Screening crystals of three elements for a chosen effective hole mass

Among 10 crystals of three elements, I searched for one with an effective hole mass within 0.030 mₑ of 0.497 mₑ, calculating the candidates one at a time with PBE+D3(BJ) in Quantum ESPRESSO 7.5. The structures used here were relaxed beforehand with PBE. Values of the band gap from earlier calculations are available for all candidates. They are listed here.

\begin{tabular}{lrr}
\hline
candidate & structure & band gap (eV) \\
\hline
LiAlO2 & R-3m & 6.2 \\
AlB5P6 & Cm & 1.0 \\
Al5P4N & Imm2 & 0.6 \\
Na3BrCl2 & P-6m2 & 3.9 \\
MgZnSe2 & P3m1 & 1.5 \\
SiSn3C4 & P-43m & 1.6 \\
GaBP2 & R3m & 0.5 \\
MgZnTe2 & P-4m2 & 1.5 \\
GaAlP2 & P3m1 & 1.6 \\
Al2AsP & R3m & 1.4 \\
\hline
\end{tabular}

I relied on a trend seen in earlier results for crystals of three elements: where the band gap is larger, the effective hole mass is mostly larger as well.

1. My first calculation was for Al2AsP. The result is 0.275 mₑ.
2. Since the result is too low, the next candidate has a larger band gap. I chose SiSn3C4 (1.6 eV), which gives 0.511 mₑ.

This crystal meets the target of 0.497 mₑ, and I ended the search here.